We search for the biaxial strain in the (11-20) plane that brings the volume per atom of Mg3Si2SnN6 (P31m) to 12.165 Å³ within 0.020 Å³, using PBE in VASP. We can run calculations only at -1, 0, +1 and +2 %.

At 0 %, the first run yields 11.989 Å³.

The current result is too low, and stretching a crystal usually gives it more volume. The search therefore tries +2 % next and obtains 12.322 Å³.

A straight line through the last two runs reaches the target at about +1.1 %. The nearest available setting is +1 %, which gives 12.154 Å³.

The result lies within the tolerance, which ends the search after three runs.